This entry records a search over share of Cl replaced by Br for CsMgCl3 (R-3m). The target is a lattice parameter c of 28.78 Å, within 0.09 Å, and each run is an r2SCAN calculation in VASP 6.6.1. The available runs cover 0, 11.1, 55.6, 77.8 and 100 % and nothing in between.

Starting at 77.8 %, I obtain 28.44 Å. The result lies below the target. I do not yet know which way to go, so I try 100 %, which gives 28.74 Å. That is within the tolerance, so I ended the search here after two runs.